Among 12 crystals that contain nitrogen, we look for an effective electron mass of 0.30 mₑ within 0.01 mₑ. Candidates are run one after another with optB86b-vdW in VASP 6.6.1. The structures had been relaxed beforehand with PBEsol.

From earlier calculations, the minimum direct gap of every candidate is already known:

| candidate | minimum direct gap (eV) |
|---|---|
| Lu3InN4 (I4/mmm) | 0.680 |
| Al2GaInN4 (P3m1) | 0.953 |
| ScInN2 (I4_1/amd) | 1.810 |
| YGaN2 (R-3m) | 1.973 |
| HfSi4GeN8 (Pm) | 2.913 |
| Ge2N2O (Cc) | 2.682 |
| Li9P2N (R-3m) | 1.489 |
| Ge2SiN4 (Cc) | 2.574 |
| YScAlN3 (I4mm) | 0.508 |
| Ca4SbBr2N (I-4m2) | 1.479 |
| InAlN2 (R3m) | 0.887 |
| ScInN2 (R3m) | 1.389 |

Earlier results for crystals that contain nitrogen show that those with a larger minimum direct gap mostly have a larger effective electron mass. This guides the choice of candidates. For Lu3InN4, the first candidate, the result is 0.23 mₑ. Since the result falls short, the next pick has a larger minimum direct gap: Al2GaInN4 at 0.953 eV, yielding 0.24 mₑ. A straight line through the last two results puts the target at a minimum direct gap of about 2.591 eV. Of the candidates left, Ge2SiN4 comes nearest with 2.574 eV, and it gives 0.30 mₑ. Here the search ends, since this is the crystal that was looked for.